# A search of crystals of space group Imm2 for a prescribed longitudinal speed of sound

This entry searches 10 crystals of space group Imm2 for a longitudinal speed of sound of 3.48 km/s, allowing a deviation of 0.09 km/s. Each candidate is calculated separately with PET-OMat-S in UPET. The mean atomic mass is already known for each candidate and is listed below:

| candidate | mean atomic mass (u) |
|---|---|
| AlIn2As2P | 73 |
| Ga2InP3 | 58 |
| In3SbP2 | 88 |
| TaCrP2 | 74 |
| NiPdIrSi6 | 58 |
| ScGaInN3 | 45 |
| MnZn2Te3 | 95 |
| AlGa2As2N | 55 |
| Co2Ni2PdSi10 | 42 |
| Si9C | 26 |

Earlier results for crystals of space group Imm2 show that those with a higher mean atomic mass mostly have a lower longitudinal speed of sound. This guides the choice of candidates.

1. Starting with In3SbP2, one obtains a longitudinal speed of sound of 4.11 km/s.
2. Being too high, this result points to a crystal with a higher mean atomic mass. The choice falls on MnZn2Te3 (95 u), which yields 3.47 km/s.

This crystal is the one sought, and the search concludes after two runs.